Which of 12 crystals that contain lutetium has a minimum direct gap of 1.5 eV, within 0.1 eV? Each candidate is calculated in turn. The calculations use LDA in GPAW. All structures had first been relaxed with PBEsol.

The table below gives the known mean atomic mass of each candidate.

```
candidate           mean atomic mass (u)
LaLuO3 (Pnma)                         72
LuScInN3 (Imm2)                       63
LuScO3 (P3m1)                         54
LaLuO3 (P3m1)                         72
CsLuS2 (P6_3/mmc)                     93
RbLuSe2 (R-3m)                       105
LaLuAl2O6 (I-42m)                     46
LuAl3O6 (R3)                          35
Lu2Si2O7 (Fd-3m)                      47
LuGaO3 (R3c)                          59
LuVO4 (I4_1/amd)                      48
LuBi2BrO4 (P4/mmm)                    92
```

Earlier results for crystals that contain lutetium show a trend. Those with a higher mean atomic mass mostly have a smaller minimum direct gap. This guides the choice. The rule applies only to crystals that contain lutetium.

1. First candidate: LaLuAl2O6. The calculation gives 3.8 eV.
2. The result is above the target. So a crystal with a higher mean atomic mass comes next: LuBi2BrO4, at 92 u. It yields 1.5 eV.

This is the crystal sought. The search is complete.